### A crystal with a chosen electron affinity, picked from single layers

Among 11 single layers, which one has an electron affinity of 4.18 eV, within 0.06 eV? PBEsol calculations in ABINIT 10.8.3 are run for one candidate at a time. The crystal structures come from an earlier relaxation with PBE.

Band gap for each candidate, from earlier calculations:

```
candidate  band gap (eV)
InBr               2.327
Bi2Te3             1.013
CuCl               1.465
CuBr               1.506
InI                2.068
InTe               1.282
InSe               1.337
BN                 4.602
WMoSe4             1.470
AgPb4ClO4          2.873
GaN                2.160
```

For single layers, earlier results indicate that the electron affinity is mostly smaller where the band gap is larger. The search uses this to decide which candidate to try.

Run 1 is InSe. Its electron affinity comes out as 4.63 eV. That is too high. So the next candidate has a larger band gap: InI, with 2.068 eV. It gives 2.87 eV. A straight line through the last two results puts the target at a band gap of about 1.524 eV. Of the candidates left, CuBr comes nearest, with 1.506 eV. It gives 3.76 eV. That is too low. So the next candidate has a smaller band gap: CuCl, with 1.465 eV. It gives 4.19 eV. With 4.19 eV, CuCl is close enough to 4.18 eV. The search ends after four runs.